Task: find the biaxial strain in the (0001) plane at which the mean nearest-neighbour distance of HfSeS (P-3m1) reaches 2.591 Å, within 0.002 Å. Calculations with PBE+D3(BJ) in VASP answer this. Runs are possible only at -4.5, -3, -1.5 and 0 %.

A first calculation at 0 % returns 2.601 Å. The value so far is too high. Since stretching a crystal usually moves its atoms apart, the next setting is -3 %. It gives 2.580 Å. By a linear estimate, the target lies near -1.4 %. The next run uses the nearest setting, -1.5 %, and returns 2.591 Å. That is within the tolerance of the target, so the search ends.